The strain along [100] under uniaxial stress giving MgAlGaO4 (Imma) a minimum direct gap of 4.047 eV (within 0.007 eV) is sought. Each run uses PBE+D4 in CP2K 2026.2. Relaxation was done separately, with PBEsol. Runs are available only at -2.4, -1.6, -0.8 and 0 %.

Start at 0 %. Result: 3.913 eV. Result of the first run is below the target. That run already sat at the limit of the range, so the search can only move one way. -1.6 % gives 4.006 eV.

A line through the last two results gives about -2.31 %. Nearest setting is -2.4 %, result 4.051 eV. The result is close enough to 4.047 eV. Search ends.